### Selecting among films with (11-20) faces by ionisation energy

We look for a crystal with an ionisation energy of 4.67 eV, within 0.06 eV, among 10 films with (11-20) faces. Candidates are calculated one at a time with revPBE, using Quantum ESPRESSO 7.5. Structural relaxation was done in advance with PBEsol, and these calculations start from the relaxed structures. From earlier calculations, the band gap is already known for each candidate. The values are as follows.

| candidate | crystal structure | film | band gap (eV) |
|---|---|---|---|
| SnPbTeSe(11-20) | R3m | 8.7 Å | 0.80 |
| CdHgSeS(11-20) | – | 8 Å, Se at the surface | 1.40 |
| MgCdSeS(11-20) | P3m1 | 8.3 Å | 2.47 |
| CdHgTeS(11-20) | – | 8 Å, Te at the surface | 1.50 |
| InBP2(11-20) | R3m | 9.1 Å | 0.30 |
| GaSb(11-20) | wurtzite | 8.6 Å | 0.98 |
| B2PN(11-20) | R3m | 8.7 Å | 0.24 |
| GaAlP2(11-20) | P3m1 | 11.5 Å | 1.57 |
| CdHgS2(11-20) | – | 8 Å, S at the surface | 1.44 |
| KLuF4(11-20) | R-3m | 7.8 Å | 6.53 |

For films with (11-20) faces, earlier results indicate that the ionisation energy is mostly higher where the band gap is larger. The choice of candidates follows this trend.

The search begins with KLuF4(11-20). Its ionisation energy is 7.59 eV. The result is above the target. We therefore move to a crystal with a smaller band gap, namely GaSb(11-20) (0.98 eV), which gives 4.69 eV. This is the crystal the search was looking for.